### CuInS2 (P-4m2): the share of S replaced by Se required for a specified volume per atom

The aim was to find the share of S replaced by Se at which the volume per atom of CuInS2 (P-4m2) reached 21.360 Å³ within 0.080 Å³. This was determined from r2SCAN calculations in VASP 6.6.1. The grid of settings comprised 0, 12.5, 62.5, 87.5 and 100 % only.

Starting at 0 %, we obtained 21.216 Å³.

A value that was too low came from the first run, which used an extreme setting. The remaining settings all lay on one side, so 12.5 % was taken next, with a result of 21.608 Å³.

The search ended without a suitable setting. The results for the neighbouring settings 0 % and 12.5 % bracketed the target of 21.360 Å³, yet both lay outside the tolerance. Of the two, 0 % came closest, giving 21.216 Å³, and a straight line between them reached the target at roughly 5 %.